Consider AlBP2 (C2/m). Calculations with PBEsol in GPAW are used to find the share of P replaced by Ge at which its lattice parameter b equals 3.350 Å, to within 0.007 Å. In this exercise the calculations can be carried out only at the settings 0, 6.25, 12.5 and 25 %, so the answer must be chosen from among these values.

The first run, at 0 %, gives 3.416 Å. The value from the first run, made at an extreme setting, is too high. Because no setting lies further out on that side, the search must turn toward the others, and the next run, with 12.5 %, gives 3.326 Å. From a linear estimate through the last two runs, the target should lie near 9.2 %. The closest setting on offer is 6.25 %, which gives 3.353 Å. This falls within the tolerance, and with it the search ends after three runs in all.

The table below lists all the runs described above, in the order in which they were made.

```
share replaced (%)  b (Å)
0                   3.416
12.5                3.326
6.25                3.353
```